### Selecting from crystals of space group P3m1 by maximum zone-centre phonon frequency without LO shift

The target is a maximum zone-centre phonon frequency without LO shift of 262.39 cm⁻¹, within 20.00 cm⁻¹. The candidates are 10 crystals of space group P3m1. Each run uses PET-OMAD-S in UPET on one candidate.

Earlier calculations give the bulk modulus for every candidate. They are listed below.

| candidate | bulk modulus (GPa) |
|---|---|
| Al3Ga2BN6 | 204 |
| HfWC | 222 |
| GaAgTeSe | 66 |
| Ga3AlN4 | 187 |
| TaNbWC3 | 311 |
| AlGa2Sb2P | 56 |
| MgZn2Te3 | 43 |
| Mg2Zn3Hg3S8 | 62 |
| TiTaCN | 275 |
| AlCuAg | 111 |

Among crystals of space group P3m1, a higher bulk modulus mostly goes with a higher maximum zone-centre phonon frequency without LO shift. The search uses this to pick candidates.

The search starts with TaNbWC3. The result is 689.50 cm⁻¹. This result is too high. A crystal with a lower bulk modulus is therefore next. This is Ga3AlN4, with a bulk modulus of 187 GPa. It gives 747.57 cm⁻¹. The value for Ga3AlN4 moved away from the target. This shows that the bulk modulus is only part of the picture. The search proceeds. To bring the result down, a crystal with a lower bulk modulus is chosen, namely AlGa2Sb2P at 56 GPa, and it yields 339.41 cm⁻¹. This is above the target. The next crystal is MgZn2Te3, whose bulk modulus of 43 GPa is lower. It gives 272.34 cm⁻¹. The tolerance is met. The search ends after four runs.